Candidates: 16 crystals of space group Pc. Wanted: a mean nearest-neighbour distance of 1.98 Å, tolerance 0.03 Å. The mean nearest-neighbour distance is computed candidate by candidate with PET-OMat-S in UPET 0.3.1.

Known mean atomic mass of each candidate:

```
candidate       mean atomic mass (u)
CsRbI8                        123.36
CoNi2Cu4Ir                     77.84
ZrTiO4                         33.85
La2ZnPd2Sn                    112.46
Ta2AsP                        116.95
Zn2Cd2Hg2Se3S3                 90.82
TaNbSbAs                      117.63
Mg2SiSnN4                      31.43
AlGaCu2Te4                     91.77
Nb2AsP                         72.93
MgAs3P                         56.01
YGa3N4                         44.26
Nb4SbAsN2                      74.54
Nb4SbAsP2                      78.78
ZrVO4                          34.36
GaIn3N4                        58.78
```

For crystals of space group Pc, earlier results link mean atomic mass and mean nearest-neighbour distance. A higher mean atomic mass mostly means a larger mean nearest-neighbour distance. The next candidate is chosen on that basis.

Starting candidate: ZrTiO4, with 1.93 Å. The value is too low, so the search moves to a higher mean atomic mass. ZrVO4 has 34.36 u, and its result is 1.94 Å. Too low. So the next pick has a higher mean atomic mass. YGa3N4, with 44.26 u, gives 1.99 Å. This crystal fits. The search is complete after three runs.